The question is which pressure brings the mean nearest-neighbour distance of YbWSnO6 (P4mm) to 1.983 Å, within 0.001 Å. Each run uses PBEsol in the unnamed code. Only the settings 0, 3, 6 and 9 GPa are available for runs.

The first run, at 0 GPa, gives 1.992 Å. Because pressure usually brings the atoms closer together, a value that is too high points to 3 GPa. That setting gives 1.983 Å. That is close enough to 1.983 Å, within tolerance, so no further run is made.